The question is at which share of P replaced by As the mean nearest-neighbour distance of InP (zinc blende) reaches 2.5558 Å, within 0.0050 Å. Calculations with PBE+D3(BJ) in CP2K answer it. Only the settings 0, 25, 50, 75 and 100 % are available for runs.

A first calculation at 50 % yields 2.5909 Å.

The value is too high. One run gives no direction. The second run, at 100 %, yields 2.6543 Å.

By a linear estimate, the target lies near 22 %. The next run uses 25 %, which is nearest. It gives 2.5750 Å.

Drawing a straight line through the last two results gives about 7 %. The closest setting available is 0 %. It yields 2.5587 Å.

The result matches the target of 2.5558 Å within the tolerance. The search stops after four runs.

The runs are summarized below. The rows follow the sequence of calculations.

| share replaced (%) | mean nearest-neighbour distance (Å) |
|---|---|
| 50 | 2.5909 |
| 100 | 2.6543 |
| 25 | 2.5750 |
| 0 | 2.5587 |